Adjusting biaxial strain in the (0001) plane to reach a target minimum optical phonon frequency for SrCaF4 (R-3m)

Question: at which biaxial strain in the (0001) plane does the minimum optical phonon frequency of SrCaF4 (R-3m) reach 111 cm⁻¹, within 1 cm⁻¹? Answered with PET-OMAD-S calculations in UPET 0.3.1. Calculations can be done at -1.5, 0, +1.5 and +3 % only.

Initial setting +1.5 % gives 113 cm⁻¹. Too high. One run does not show which way to go, so a second run is made at +3 %: 110 cm⁻¹. This meets the target within the tolerance, and no further runs are needed.